**Finding the share of S replaced by Se that gives Li2MgSnS4 (Pc) the density we want**

At which share of S replaced by Se does Li2MgSnS4 (Pc) reach a density of 2.827 g/cm³, within 0.060 g/cm³? I worked this out with r2SCAN calculations in VASP. The setup allows runs at 0, 12.5, 50, 75 and 100 %, but not at any other setting.

At 75 %, the first result was 3.547 g/cm³. The value was above the target, so I added a run at 12.5 % to see the direction. That gave 2.823 g/cm³. Since that falls inside the tolerance, no further runs were needed. In total it took two runs. For exactly 2.827 g/cm³, interpolating between the runs suggests roughly 12.8 %.